We search 11 crystals of two elements for a crystal with a mean nearest-neighbour distance of 1.938 Å, accepting deviations up to 0.040 Å. Each candidate is calculated separately with AM05 in VASP. The following table lists the mean atomic mass of each candidate, which is already known.

| candidate | structure | mean atomic mass (u) |
|---|---|---|
| AgAu | Pmmn | 152.42 |
| TaAs | P-62m | 127.94 |
| MoC2 | P6_222 | 39.99 |
| TiAg3 | P6_3/mmc | 92.87 |
| AlTe | rock salt | 77.29 |
| CoPt | P4/mmm | 127.01 |
| YNi5 | P6/mmm | 63.73 |
| Ti3Al4 | I4/mmm | 35.93 |
| GaN | wurtzite | 41.87 |
| VB2 | P6/mmm | 24.19 |
| Co3Pt | Cu3Au type | 92.97 |

Earlier results for crystals of two elements show that those with a higher mean atomic mass mostly also have a larger mean nearest-neighbour distance, and this guides the choice of the next candidate.

The calculation for Co3Pt, the first candidate, yields 2.544 Å. Since the result lies above the target, we turn to a crystal with a lower mean atomic mass, namely VB2 at 24.19 u. It gives 1.907 Å. With this value inside the tolerance, the crystal sought has been found, and the search ends after two runs.